## Search for the share of B replaced by C that gives ThTiB4 (Cmmm) a target lattice parameter a

The question is at which share of B replaced by C the lattice parameter a of ThTiB4 (Cmmm) reaches 7.45 Å, within 0.01 Å. Calculations with PET-MAD-S 1.6 in UPET answer it. No runs can be made at settings other than 0, 3.12, 6.25 and 12.5 %.

The first run is made at 0 %. It gives 7.52 Å. Step one took the extreme setting. The value came out too high. This leaves settings on a single side. 3.12 % is chosen next. The result is 7.49 Å.

Drawing a straight line through the last two runs puts the target at about 7.3 %. The run is made at 6.25 %, as close as possible. It gives 7.45 Å. The condition is fulfilled. No further runs are needed.